Which of 11 crystals that contain carbon has a basal-plane product of resistivity and mean free path of 37.83 ×10⁻¹⁶ Ω m² within 1.00 ×10⁻¹⁶ Ω m² is determined by PBE calculations in VASP 6.6.1, one candidate at a time.

Earlier calculations give the volume per atom of each candidate, listed below.

| candidate | volume per atom (Å³) |
|---|---|
| ZrVC2 (R-3m) | 10.9 |
| TiNb2CN2 (P-3m1) | 10.6 |
| TaNbCN (R3m) | 11.1 |
| TiVC2 (P4/mmm) | 9.5 |
| TiWC (P3m1) | 12.6 |
| TiVMoC2 (R3m) | 11.2 |
| TiTaWC3 (I4mm) | 10.7 |
| Nb2PC (P3m1) | 16.9 |
| Zr2TiC3 (I4/mmm) | 12.2 |
| ZrNbCN (R3m) | 11.8 |
| ZrTaC2 (R-3m) | 12.0 |

For crystals that contain carbon, earlier results show volumes per atom and basal-plane products of resistivity and mean free path rising together in most cases, and the choice of candidates follows this.

TiTaWC3 comes first and gives 7.42 ×10⁻¹⁶ Ω m².

Since the value falls short of the target, TiWC follows, with a larger volume per atom (12.6 Å³) and a result of 51.87 ×10⁻¹⁶ Ω m².

By a straight line through the two latest results, the target lies near a volume per atom of 12.0 Å³. ZrTaC2, at 12.0 Å³, is nearest and gives 10.81 ×10⁻¹⁶ Ω m².

A linear estimate from the last two results gives a volume per atom of about 12.4 Å³. The closest remaining candidate, Zr2TiC3 at 12.2 Å³, yields 38.41 ×10⁻¹⁶ Ω m².

With the target of 37.83 ×10⁻¹⁶ Ω m² met within tolerance, this crystal ends the search. In total, four runs were made.